## TiSi2 (Fddd): determination of the biaxial strain in the (010) plane that yields a target mean nearest-neighbour distance

This section describes a search for the biaxial strain in the (010) plane that brings the mean nearest-neighbour distance of TiSi2 (Fddd) to 2.50 Å, with a tolerance of 0.01 Å. All runs use PBE in the unnamed code. Calculations can be performed only at -3, -1.5, 0, +1.5 and +3 %.

Starting at 0 %, the first result is 2.54 Å.

So far the result is too high. It is known that stretching a crystal usually moves its atoms apart. The search is therefore moved to -1.5 %, and 2.51 Å is obtained. The target is thereby met within the tolerance, so no further runs are made.